**Controlling the volume per atom of ZnPd (P4/mmm) with the strain along [001] under uniaxial stress**

The question is at which strain along [001] under uniaxial stress the volume per atom of ZnPd (P4/mmm) reaches 13.737 Å³, within 0.004 Å³. I answered it with PBEsol calculations in VASP. Runs are restricted to the following settings: -1.6, -0.8, 0, +0.8 and +1.6 %.

A first calculation at +0.8 % returns 13.757 Å³. So far the value is too high. The next setting follows from the fact that stretching a crystal usually gives it more volume, which points to −0.8 %. Its result is 13.717 Å³. From the last two runs, a linear estimate lands at about 0.00 %. At 0 %, the closest setting available, the result is 13.736 Å³. That result is within the tolerance of the target, which ends the search.